The target is an electron affinity of 1.725 eV for MgCl2 (single layer), with a tolerance of 0.010 eV, and the setting to be varied is the biaxial strain in its plane. The calculations are done with HSE06 in VASP. For this question, the available settings are -0.5, 0, +0.5 and +1 %. Runs at any setting in between cannot be made.

Starting at +0.5 %, the calculation returns 1.786 eV. With the value above the target and only one run available, it is not clear in which direction to proceed, so the setting is tried at 0 % as well. This gives 1.744 eV. The change was in the right direction, though too small, and the setting is therefore taken further, to -0.5 %. The result is 1.693 eV. Since the target of 1.725 eV falls between the results for -0.5 % and 0 %, and these are neighbouring settings, no setting in between is available to try. Neither result is within the tolerance, so the search stops here. The better of the two is 0 %, with 1.744 eV, and interpolating linearly gives about -0.19 % as the point where the target would be met.